Which share of Cs replaced by K gives CsF (rock salt) a density of 3.8 g/cm³, within 0.1 g/cm³? Each run is a PET-OMAD-S calculation in UPET 0.3.1. The available settings are 0, 25, 50, 75 and 100 %, and no runs can be made at other values.

First run at 100 %: 2.6 g/cm³. First run at an extreme setting: the value is too low. All remaining settings lie on one side of it. Next is 75 %, with a result of 3.2 g/cm³. The last two points put the target near 50 % on a straight line. Run at 50 %, the nearest available, gives 3.8 g/cm³. This is within the tolerance, so the search ends.

The runs described so far, in the order they were made:

```
share replaced (%)  density (g/cm³)
100                             2.6
75                              3.2
50                              3.8
```